A target density in crystals that contain hafnium

Out of 9 crystals that contain hafnium, we want the one with a density of 11.7 g/cm³, give or take 0.4 g/cm³. Each candidate gets its own PBE run in VASP. We don't have to calculate the mean atomic mass. It's already known for every candidate:

```
candidate  structure  mean atomic mass (u)
Zr2HfSe4       P-42m                    97
HfGa2Te3      I4/mmm                   117
HfCl2F2         Cmmm                    57
Hf2H        P6_3/mmc                   119
Hf2W2TeS       P-4m2                   147
Hf2NO         P4/mmm                    97
HfTi2Si2       P-6m2                    66
ZrHfP4         F-43m                    66
Hf3Ta2F        P-3m1                   153
```

In crystals that contain hafnium, earlier results link the two. A higher mean atomic mass mostly means a higher density. We let that steer the choice. Let's begin with HfTi2Si2. We get 4.6 g/cm³. That's below the target. We go for a higher mean atomic mass: Hf2H, with 119 u. Result: 12.1 g/cm³. That is within the tolerance of the target. So we have found it, after two runs.